The task is to find, among 11 crystals of space group Cm, one with a mean nearest-neighbour distance of 2.13 Å, give or take 0.02 Å. Each candidate is calculated in turn with MACE-MPA-0+D3(BJ) in MACE. The following table lists the known mean atomic mass of each candidate:

| candidate | mean atomic mass (u) |
|---|---|
| ZnHgS2 | 82.52 |
| TaNbV2Se10 | 83.25 |
| Cd4HgTe5 | 128.82 |
| Mo2SeS3 | 61.18 |
| Mg2ZnHgTe2S2 | 79.24 |
| Mg5CdTe5Se | 79.24 |
| Ga3In2As5 | 81.34 |
| Hf2Sn2Se7S | 98.27 |
| Sb3AsTe5Se | 115.72 |
| MgSn5O6 | 59.49 |
| In6SbAs2P3 | 87.79 |

In earlier results for crystals of space group Cm, those with a higher mean atomic mass mostly had a larger mean nearest-neighbour distance. This rule shapes which candidate comes next.

The first calculation is for Ga3In2As5. It yields 2.50 Å.

The result is too high. The next pick is MgSn5O6, with a lower mean atomic mass of 59.49 u. It returns 2.13 Å.

That makes this crystal the answer. It took two runs to find it.